Task: find the thickness of a film with (010) faces at which the density of states near the Fermi level of WP2 (Cmc2_1) reaches 0.744 states/eV per atom, within 0.020 states/eV per atom. Calculations with RPBE in PySCF answer this. Before these calculations, all structures had been relaxed with PBE. The available settings are 5.6, 11.2, 16.8 and 22.4 Å, and nothing in between can be run.

Run one: 22.4 Å, giving 0.280 states/eV per atom.

Run one took an extreme setting and fell short. Settings on one side are all that is left. Trying 16.8 Å gives 0.314 states/eV per atom.

The change helped but did not suffice. At 11.2 Å, further along, the value is 0.367 states/eV per atom.

Right direction, too short a step. Moving on to 5.6 Å gives 0.736 states/eV per atom.

Close enough to 0.744 states/eV per atom. The search stops after four runs.